The aim was to find, among 11 crystals that contain tin, a crystal with a transverse speed of sound of 3.0 km/s within 0.1 km/s. Calculations used SevenNet-l3i5 in SevenNet, one candidate after another. For each candidate, the mean nearest-neighbour distance is known from earlier calculations, as shown in the following table.

| candidate | structure | mean nearest-neighbour distance (Å) |
|---|---|---|
| Ti2SnPb3O9 | P-3m1 | 2.11 |
| Si2Ge3Sn | Pmn2_1 | 2.45 |
| Cd4SiSnO8 | P2/m | 2.06 |
| Si3SnO8 | P2 | 1.80 |
| Zr5AgSn3 | P6_3/mcm | 2.94 |
| Sc2SiSnO7 | Cm | 1.84 |
| Mg2Ti3SnO10 | Cm | 1.93 |
| MgSnPb4S6 | P2/m | 2.84 |
| ZrSnPb2O6 | P4/mmm | 2.24 |
| MgAl4SnO8 | F-43m | 1.99 |
| ZrHf2SnS8 | R3m | 2.62 |

The choice of candidates followed a trend from earlier results for crystals that contain tin. In these, the transverse speed of sound mostly falls as the mean nearest-neighbour distance rises.

For Si2Ge3Sn, the first candidate, the transverse speed of sound is 2.5 km/s.

The result falls short of the target. ZrSnPb2O6, with its smaller mean nearest-neighbour distance of 2.24 Å, gives 3.0 km/s.

With 3.0 km/s, ZrSnPb2O6 meets the target. This took two runs.